We seek the biaxial strain in the (0001) plane for which the calculated net spin moment per atom of TiCoGe (P-62m) equals 0.00 μB within 0.01 μB. All runs use PBEsol in VASP 6.6.1. Runs can be carried out at -0.8, 0, +0.8 and +1.6 %, and at no other setting.

The search starts at +0.8 %. The result there is 0.09 μB. This is too high. One run does not show which direction to take, so a second run is made at +1.6 %, giving 0.14 μB. The last two results, joined by a straight line, meet the target at about -0.64 %. At -0.8 %, the available setting closest to this, the result is 0.00 μB. This is within the tolerance, so the search ends.